For ScGaInN3 (P3m1) we seek the biaxial strain in the (0001) plane that brings its volume per atom to 11.05 Å³, allowing a tolerance of 0.02 Å³. The calculations are run with PET-MAD-S 1.6+D3(BJ) in UPET. Only the settings 0, +0.75, +1.5 and +2.25 % can be computed. Intermediate values are not available.

The first run, at 0 %, gives 10.92 Å³.
Our value is too low at this stage. Since stretching a crystal usually gives it more volume, the next setting to try is +1.5 %, and it gives 11.17 Å³.
The straight line through the last pair of points crosses the target at about +0.78 %, so the next run is at +0.75 %, the nearest setting. It yields 11.04 Å³.
This is within the tolerance, so the search stops here.